### Search over biaxial strain in the (001) plane for a target density in GaAlP2 (Pmn2_1)

At which biaxial strain in the (001) plane does the density of GaAlP2 (Pmn2_1) come to 3.29 g/cm³, within 0.01 g/cm³? The question was answered with PBEsol calculations carried out in VASP. Runs are available at -3, -1.5, 0, +1.5 and +3 % and at no other settings, which means the setting in question can only be one of these.

The first run, at 0 %, gives 3.25 g/cm³.

It is known that stretching a crystal usually lowers its density. With the current value too low, this pointed the search toward -3 %, and the run there gave 3.36 g/cm³.

A straight line through the last two runs reaches the target at about -1.1 %, so the nearest available setting, -1.5 %, is taken next and gives 3.30 g/cm³.

Since the value is within the tolerance, the search ends at this run, having used three runs in total.